Matching a target density within crystals that contain caesium

I search 12 crystals that contain caesium for a density of 3.4 g/cm³, within 0.1 g/cm³, calculating each candidate in turn with optB88-vdW in CP2K 2026.2. The table below lists the mean atomic mass of each candidate, which is already known.

```
candidate,structure,mean atomic mass (u)
Cs2PtH3F3,Fmm2,57.9
Cs2Pt3S4,Fmmm,108.8
Cs2NaSbCl6,Fm-3m,62.3
Cs2PdBr3Cl,Amm2,92.5
Cs2NaLaCl6,Fm-3m,64.0
Cs2NaYCl6,Fm-3m,59.0
Cs2PtBr6,Fm-3m,104.5
CsCdCl3,cubic perovskite,70.3
CsRbNaYCl6,F-43m,54.3
CsRbHf2Cu2N4,I-42m,75.8
Cs2NaScCl6,Fm-3m,54.6
CsKNaYCl6,F-43m,49.7
```

Earlier results for crystals that contain caesium show that those with a higher mean atomic mass mostly have a higher density. I use this to choose the next candidate. First I calculate Cs2NaYCl6 and get 3.2 g/cm³. The result is below the target. Next is Cs2NaSbCl6, with a higher mean atomic mass of 62.3 u, which gives 3.3 g/cm³. That matches the target of 3.4 g/cm³ within the tolerance, and I stop after two runs.